## Finding the right minimum direct gap among crystals that contain silicon

We search 8 crystals that contain silicon for a minimum direct gap of 0.75 eV, within 0.10 eV, calculating one candidate after another with RPBE as implemented in GPAW. The crystal structures had been relaxed beforehand with PBEsol.

For guidance, the table below gives the known mean atomic mass of every candidate.

```
candidate         mean atomic mass (u)
Si3C3N8 (P-6)                     16.6
HfSiO4 (Cmmm)                     45.1
ZrSi3O8 (P2/m)                    25.3
Si7Ge5 (Cm)                       46.6
SiO2 (Cc)                         20.0
Ti3Si3N8 (P-6)                    24.3
ZrHfSi2O8 (C222)                  37.8
TiSi3O8 (P3m1)                    21.7
```

Among crystals that contain silicon, earlier results indicate that the mean atomic mass and the minimum direct gap tend to move in opposite directions. This is used to guide the choice.

1. The first candidate is Ti3Si3N8, with a minimum direct gap of 2.24 eV.
2. With the result above the target, we try ZrHfSi2O8, whose mean atomic mass of 37.8 u is higher. Its result is 3.71 eV.
3. Against the rule of thumb, the result for ZrHfSi2O8 moved away from the target, so the mean atomic mass is clearly not all that counts. The search continues. With the result above the target, we try Si7Ge5, whose mean atomic mass of 46.6 u is higher. Its result is 0.69 eV.

It therefore matches the target of 0.75 eV, and the search is complete.